## Matching a required density of states near the Fermi level within films that contain molybdenum

The task is to find which of 9 films that contain molybdenum has a density of states near the Fermi level of 0.570 states/eV per atom, within 0.030 states/eV per atom. We calculate the density of states near the Fermi level one candidate at a time with PBEsol in the unnamed code. The table below lists the mean nearest-neighbour distance of each candidate from earlier calculations.

```
candidate          crystal structure                     film  mean nearest-neighbour distance (Å)
TiCoMo(010)                     Ima2                    5.8 Å                                 2.40
TaMo3N4(10-10)                     –    7 Å, N at the surface                                 2.11
WMoSi4(100)                     C2/m                    3.9 Å                                 2.49
W2MoSi4Ge2(100)                 Fmm2                    4.6 Å                                 2.54
TiAlMoC(11-20)                 P-3m1                    6.0 Å                                 2.19
Co2MoB4(001)                       –  12 Å, Co at the surface                                 1.92
CrW2MoN4(010)                     Cm                    7.1 Å                                 2.04
Ti3Mo3C2N4(10-10)                  –    7 Å, C at the surface                                 2.07
Ba2MoO4(001)                  I4/mmm                   20.2 Å                                 2.21
```

Earlier results for films that contain molybdenum show that a larger mean nearest-neighbour distance mostly goes with a higher density of states near the Fermi level. This guides the choice of the next candidate.

First, TiAlMoC(11-20) yields 0.796 states/eV per atom.

The result exceeds the target. We move to a smaller mean nearest-neighbour distance and take Ti3Mo3C2N4(10-10) (2.07 Å), which yields 0.502 states/eV per atom.

From the last two results, a linear estimate gives a mean nearest-neighbour distance of about 2.10 Å. The closest candidate left is TaMo3N4(10-10) (2.11 Å), which gives 0.566 states/eV per atom.

The result lies within the tolerance, so this is the crystal we look for, found after three runs.